**Search among crystals of four elements for a target maximum zone-centre phonon frequency without LO shift**

A crystal with a maximum zone-centre phonon frequency without LO shift of 190.4 cm⁻¹, to within 20.0 cm⁻¹, is to be found among 11 crystals of four elements. Each candidate is calculated in turn with r2SCAN in the unnamed plane-wave code. Listed below, for each candidate, is the mean nearest-neighbour distance as obtained in earlier calculations.

| candidate | structure | mean nearest-neighbour distance (Å) |
|---|---|---|
| CaMgSi2O6 | C2/c | 1.73 |
| LaScIn2O6 | P-6m2 | 2.17 |
| LiTaCu2Te4 | P-42m | 2.63 |
| NbW2CN2 | P-6m2 | 2.19 |
| Al3CuAs2Se2 | P-4m2 | 2.43 |
| ScAl2GaO6 | P-3m1 | 1.90 |
| TiPtRuSi2 | I-4m2 | 2.45 |
| Mg2Zn3SeS4 | I-4m2 | 2.39 |
| Zn2CdTe2Se | Cm | 2.56 |
| NiCuAgSn | F-43m | 2.69 |
| Al3CuP2Se2 | P-4m2 | 2.38 |

In the earlier results for crystals of four elements, the maximum zone-centre phonon frequency without LO shift was mostly lower for crystals whose mean nearest-neighbour distance is larger. This trend guided the order in which candidates were examined.

First, Al3CuAs2Se2 is calculated, giving a maximum zone-centre phonon frequency without LO shift of 403.5 cm⁻¹. With the result too high, NiCuAgSn is taken next, as its mean nearest-neighbour distance of 2.69 Å is larger. It gives 183.5 cm⁻¹. A value of 183.5 cm⁻¹ is obtained for NiCuAgSn, which meets the target after two runs.